# Finding the biaxial strain in the (0001) plane at which Si5Sn (P3m1) reaches a chosen in-plane stress

For Si5Sn (P3m1), the question is what biaxial strain in the (0001) plane gives an in-plane stress of 3.8 GPa, within 0.4 GPa. Runs at different settings were calculated in VASP with TPSS. Calculations can only be carried out at the following settings: -2.4, -1.2, +1.2 and +2.4 %.

The first run, at −2.4 %, gives −4.1 GPa.

Because more stretching needs more tensile stress, and the value at this point is too low, it makes sense to move to +1.2 %. This run gave 2.2 GPa.

The last two results suggest, using a straight line, that the target lies at about +2.1 %. The run at +2.4 %, the nearest available setting, gives 4.0 GPa.

This result is close enough to the target of 3.8 GPa, and the search stops after three runs.